The aim is to establish, by PET-OMat-S calculations in UPET, the share of Mg replaced by Zn at which the lattice parameter b of MgSiN2 (Pna2_1) equals 6.338 Å to within 0.008 Å. For this study, calculations are possible at 0, 25, 50, 75 and 100 % and at no other setting.

At 0 % the result is 6.497 Å. Because the first setting was at the edge of the range and its value was too high, the remaining settings all lie in one direction. 50 % follows and returns 6.407 Å. A straight line through the last two runs suggests 88 %. The nearest setting that can be used is 100 %, giving 6.322 Å. The results at 50 % and 100 % straddle the target. A run at 75 %, in between, gives 6.364 Å. No available setting is acceptable. The results for 75 % and 100 %, adjacent in the range, lie either side of the target of 6.338 Å but both outside tolerance. 100 % gives the nearer value, 6.322 Å, and linear interpolation suggests about 90 %.